A target substitution energy among point defects in crystals that contain indium

We search 12 point defects in crystals that contain indium for a substitution energy of 1.639 eV, within 0.200 eV. Candidates are calculated one by one with r2SCAN+D3(BJ) in the unnamed plane-wave code.

We already know the changes in volume per atom from earlier calculations. They are:

```
candidate	crystal structure	defect	change in volume (%)
In2Si2O7	C2/m	Ti-doped, cell of 44 atoms	-1.102
In2S3	R-3c	As-doped, cell of 30 atoms	1.197
AlIn3N4	Pm	Zn-doped, cell of 32 atoms	0.927
Ga3InCu4O8	P2/m	Hg-doped, cell of 32 atoms	2.468
InSbS	C2/m	O-doped, cell of 36 atoms	-0.895
InHg	R-3m	Sn-doped, +2.4% biaxial strain in the (0001) plane, cell of 32 atoms	-0.208
InSb3Te6	R3m	I-doped, cell of 40 atoms	1.400
In2Ag	I4/mcm	Au-doped, cell of 24 atoms	-0.066
Sc2GaIn2N5	Cm	O-doped, cell of 30 atoms	0.674
InHgAsSe	R3m	Cd-doped, cell of 28 atoms	-0.293
GaIn2Se3	P1	Ge-doped, cell of 36 atoms	0.324
Nb3In	Pm-3n	Ga-doped, cell of 32 atoms	-0.943
```

Earlier results on point defects in crystals that contain indium show change in volume per atom and substitution energy rising together in most cases. So a larger change in volume per atom points to a higher substitution energy.

Starting with O-doped Sc2GaIn2N5, we obtain −1.622 eV. This lies below the target. We move to a larger change in volume per atom and pick Hg-doped Ga3InCu4O8 (2.468 %). It gives 1.709 eV. So this crystal is the one. The search took two runs.